### Sc2GeTe2S2 (Imm2): finding the strain along [010] under uniaxial stress that gives the wanted volume per atom

This page records a search for the strain along [010] under uniaxial stress that brings the volume per atom of Sc2GeTe2S2 (Imm2) to 25.249 Å³ (tolerance 0.020 Å³), using PET-MAD-S 1.6 in UPET 0.3.1. The only settings available for runs are -0.75, 0, +0.75 and +1.5 %.

The first run, at -0.75 %, gives 25.105 Å³.

The result so far is too low. Since stretching a crystal usually gives it more volume, I moved to +0.75 %, which gives 25.371 Å³.

From a linear estimate over the last two runs, the target should be near +0.06 %. The nearest setting I can use is 0 %: 25.244 Å³.

That meets the target: 0 %, with 25.244 Å³, after three runs.